Selection among crystals of space group P3m1 by net spin moment per atom

This entry searches 11 crystals of space group P3m1 for a net spin moment per atom of 0.45 μB. A deviation of 0.06 μB is accepted. Each candidate is calculated in turn with PBEsol in the unnamed plane-wave code.

Earlier calculations give the mean nearest-neighbour distance of each candidate. The table lists these values.

```
candidate   mean nearest-neighbour distance (Å)
Fe3Co10Pd                                 2.446
Fe3Co10Pt                                 2.447
Fe3Co10Ni                                 2.438
Mg3Zn2CuO6                                1.962
Mn5Co9                                    2.397
CoNiPd                                    2.471
Zr3VMo2N6                                 2.183
Hf3CrMo2N6                                2.180
Mn2CdHgS4                                 2.435
ZnCuO2                                    1.941
Co2Ni2PdPt                                2.479
```

For crystals of space group P3m1, the mean nearest-neighbour distance and the net spin moment per atom tend to rise together. A larger mean nearest-neighbour distance usually means a larger net spin moment per atom. The search uses this pattern.

The search starts with Co2Ni2PdPt. The result is 0.93 μB. The value is too high. The search moves to a smaller mean nearest-neighbour distance. For Mn2CdHgS4, with 2.435 Å, the result is 1.25 μB. The calculation for Mn2CdHgS4 did not bring the target closer. Clearly the mean nearest-neighbour distance does not decide alone. The search continues. Since the value was too high, the next candidate needed a smaller mean nearest-neighbour distance. Zr3VMo2N6, at 2.183 Å, was run and gave 0.03 μB. This is below the target. The next candidate should have a larger mean nearest-neighbour distance. The choice is Mn5Co9 (2.397 Å), which gives 0.45 μB. The crystal matches the target within the tolerance. No further candidates are needed.